This section searches 11 crystals of space group Pmmm for a crystal with a formation energy of −3.1466 eV/atom, to within 0.0800 eV/atom. Each candidate in turn is calculated in GPAW 26.7.0 with PBEsol.

For every candidate the mean atomic mass is known in advance. The values are given below.

| candidate | mean atomic mass (u) |
|---|---|
| TaRuO4 | 58 |
| ZrTa7Si8 | 99 |
| ZnCu3 | 64 |
| ZrHfTi6O16 | 34 |
| HgPt10Si2Pb | 172 |
| HfPtSi2 | 107 |
| Ta2NbWGe8 | 102 |
| Nb2WMoO8 | 49 |
| MgHfB4 | 41 |
| HfTi2SiS8 | 47 |
| Ti3NbGe4 | 66 |

Previous results for crystals of space group Pmmm indicate that a higher mean atomic mass mostly comes with a higher formation energy. Candidates are chosen with this in mind.

1. Calculated first, HgPt10Si2Pb has a formation energy of −0.3516 eV/atom.
2. The result lies above the target. The next candidate therefore has a lower mean atomic mass, namely TaRuO4 at 58 u, and gives −1.9136 eV/atom.
3. Being too high, the value points to a lower mean atomic mass. Accordingly, ZrHfTi6O16 (34 u) is calculated next, giving −3.1710 eV/atom.

With this result inside the tolerance, the search among the crystals stops here.